For Ni4SiGe3 (Pm), we searched for the biaxial strain in the (100) plane that brings the volume per atom to 12.718 Å³, allowing a deviation of 0.010 Å³, using r2SCAN as implemented in VASP. Runs are available at -2.4, -1.6, -0.8 and 0 % and at no other settings.

Beginning at 0 %, we find 12.937 Å³.

The value so far is too high. Since stretching a crystal usually gives it more volume, the next run moved to -1.6 %, which gave 12.714 Å³.

This meets the target of 12.718 Å³ within the tolerance, which concludes the search.

If we interpolate between the calculated points, a value of exactly 12.718 Å³ corresponds to about -1.571 %.